This search seeks the biaxial strain in the (10-10) plane for which NbSi2 (P6_222) has a mean nearest-neighbour distance of 2.545 Å, with a tolerance of 0.005 Å. Each run is an r2SCAN calculation performed in VASP 6.6.1. Calculations are available only at the following settings: -1.5, 0, +1.5 and +3 %.

The first run, at +1.5 %, gives 2.605 Å.

So far the value is too high. It is known that stretching a crystal usually moves its atoms apart. The search therefore moves to 0 %, and the result is 2.574 Å.

A linear estimate from the last two runs places the target near -1.4 %. The closest setting available is -1.5 %, which yields 2.542 Å.

This value satisfies the tolerance, and the search therefore ends.